Tuning the lattice parameter c of TaVO5 (Pm) by varying the pressure

To find the pressure at which TaVO5 (Pm) has a lattice parameter c of 6.269 Å (within 0.010 Å), I ran PET-OMat-S calculations in UPET. Calculations can only be done at 0, 1.5, 3, 4.5 and 6 GPa.

Starting at 3 GPa, the result is 6.408 Å. So far the value is too high. The next setting follows from the fact that pressure usually shortens the lattice parameters, which points to 6 GPa. Its result is 6.264 Å. With this result inside the tolerance, the search is complete after two runs. Interpolated, the exact target of 6.269 Å corresponds to about 5.90 GPa.